Search over pressure for a target lattice parameter c in HfTiPb2O6 (P4/mmm)

The target is a lattice parameter c of 7.943 Å for HfTiPb2O6 (P4/mmm), with a tolerance of 0.004 Å. We vary the pressure and compute each setting with PBEsol in VASP 6.6.1. Runs are possible only at 0, 1.5, 3, 4.5 and 6 GPa, and the search therefore stays within this set.

The first run, at 0 GPa, gives 7.985 Å. The current value is too high. Since pressure usually shortens the lattice parameters, the search moves to 1.5 GPa, which gives 7.964 Å.

A straight line through the last two runs reaches the target at about 3.0 GPa. The nearest available setting is 3 GPa, and it gives 7.944 Å. This is close enough to the target of 7.943 Å, and the protocol ends after three runs.